Screening crystals that contain sodium by their minimum direct gap

In this example we ask which of 17 crystals that contain sodium has a minimum direct gap of 4.2 eV, within 0.2 eV. The minimum direct gap is calculated for one candidate at a time, using HSE06@PBE in GPAW. These calculations start from crystal structures that had been relaxed with r2SCAN.

Before we begin, we collect the known values of mean atomic mass for all candidates in a table.

```
candidate      structure  mean atomic mass (u)
RbNaSe      half-Heusler                    62
Na3SbO4            P-43n                    32
Na2SO4              Fddd                    20
NaCaP              P-62m                    31
NaMgF3              Cmcm                    21
BaNaHfBiO6         F-43m                    64
NaSrCO3F           P-6m2                    27
NaPSe2              C2/m                    53
Na2TeBr6           Fm-3m                    73
NaSnN             P6_3mc                    52
KNaSe       half-Heusler                    47
NaTaO3             Fd-3m                    50
NaLaSn2O6          Fm-3m                    50
NaAgBr2             P3m1                    73
NaYS2               R-3m                    44
NaLaZr2O6         P4/mmm                    44
NaBeAgF4            P6_3                    31
```

To choose among the candidates, we can draw on earlier results for crystals that contain sodium. In these, crystals with a higher mean atomic mass mostly have a smaller minimum direct gap.

We begin with NaPSe2. Its minimum direct gap comes out as 1.4 eV.

The result lies below the target. We therefore turn to NaSrCO3F, which has a lower mean atomic mass of 27 u, and obtain 5.3 eV.

A linear estimate from the last two results suggests a mean atomic mass of roughly 34 u. Among those left, Na3SbO4 is the nearest, at 32 u. Its result is 4.1 eV.

This is the crystal we were looking for, and the search ends here after three runs.